This search asks which of 14 crystals of three elements reaches a volume per atom of 20.75 Å³, within 0.40 Å³. The volume per atom is computed for a single candidate at each step, with PBE+U in VASP.

The candidates and their mean atomic mass, which is known in advance, are as follows.

```
candidate,structure,mean atomic mass (u)
Gd3GaRu2,Fd-3m,123.94
LiNi2F6,P4_2nm,26.48
Na6ZnS4,P6_3mc,30.14
Sr4Fe9O17,C2,37.50
K4Fe2O5,P2_1/c,31.64
EuIr3Ge7,R-3c,112.46
EuCrC3,Pmma,48.00
Eu3Al7Pt2,R-3m,86.24
Zr2VF11,Ibam,31.60
Eu3Co3Sb4,I-43d,111.97
NaV2O5,Pmn2_1,25.61
CoOsO4,C2/m,52.19
EuCd4Ni4,P6_3/mmc,92.93
GdAl9Ni3,R32,44.32
```

For crystals of three elements, earlier results suggest a simple guide: a higher mean atomic mass usually comes with a larger volume per atom.

Our first calculation is for Eu3Co3Sb4, and it gives a volume per atom of 23.52 Å³.

We need to come down, so we try a lower mean atomic mass: Eu3Al7Pt2 at 86.24 u, which gives 20.86 Å³.

The search stops at Eu3Al7Pt2, which gives 20.86 Å³ and so meets the target. It took two runs.